Out of 13 crystals that contain copper, one with a bulk modulus of 84.9 GPa is wanted, within 4.0 GPa. The bulk modulus of each candidate is calculated separately, with SevenNet-l3i5 in SevenNet.

Earlier calculations give the volume per atom of each candidate, as listed below.

```
candidate            volume per atom (Å³)
FeCu3S4 (P-43m)                     19.20
AlCuSb4O12 (P2/m)                   11.76
CuPd2Ge (Heusler)                   14.35
Cu4AgAu3Sn4 (Amm2)                  18.82
LaAl2Cu3O6 (C2/m)                   12.37
Ga2CuAuSe4 (I-4)                    24.11
In3CuAu2 (P-3m1)                    22.02
Co8CuAg2Ir (Pm)                     12.67
CuBr (wurtzite)                     23.11
Li4CuF5 (I4/mmm)                     9.60
InCu3O2 (R-3m)                      15.48
Al4CuAg (P4/mmm)                    17.89
AlNi2Cu3AgSn (Pmm2)                 13.77
```

Among crystals that contain copper, a larger volume per atom has mostly gone together with a lower bulk modulus in earlier results, and the search uses this to choose the next candidate.

First, Ga2CuAuSe4 is calculated, giving 56.8 GPa.

That is too low. A candidate with a smaller volume per atom is needed, so In3CuAu2 (22.02 Å³) comes next and gives 67.4 GPa.

A straight line through the last two results puts the target at a volume per atom of about 18.57 Å³. Of the candidates left, Cu4AgAu3Sn4 comes nearest, at 18.82 Å³, and it gives 86.7 GPa.

That value is close enough to 84.9 GPa, so this crystal is the one sought, found after three runs.